Our candidates are 11 crystals of space group P-6m2. The goal is an elastic constant C44 of 39.06 GPa, within 5.00 GPa. Each calculation uses MACE-MPA-0 in MACE and covers one crystal. First, the mean nearest-neighbour distance of every candidate. Earlier calculations give these values:

| candidate | mean nearest-neighbour distance (Å) |
|---|---|
| Zr3TaC4 | 2.197 |
| TiNb3C2N2 | 2.198 |
| Mn6NiIr | 2.498 |
| Y2MnNiO6 | 2.003 |
| BaCaZn2Ge2 | 2.806 |
| Zn3Pt | 2.677 |
| Th2Au3Pt | 2.915 |
| W2P3 | 2.345 |
| Zr2HfNbN4 | 2.255 |
| AlCu6Rh | 2.596 |
| W2Mo3N5 | 2.171 |

Earlier results for crystals of space group P-6m2 show that those with a larger mean nearest-neighbour distance mostly have a lower elastic constant C44. We use this to guide the choice. We begin with Y2MnNiO6 and get 80.33 GPa. We are above the target. So we look for a larger mean nearest-neighbour distance. TiNb3C2N2, at 2.198 Å, gives 127.11 GPa. TiNb3C2N2 moved us away from the target. The mean nearest-neighbour distance alone does not decide the result. The search continues. We are above the target. So we look for a larger mean nearest-neighbour distance. Zn3Pt, at 2.677 Å, gives 35.49 GPa. The search is over after three runs: this crystal is the one we were looking for.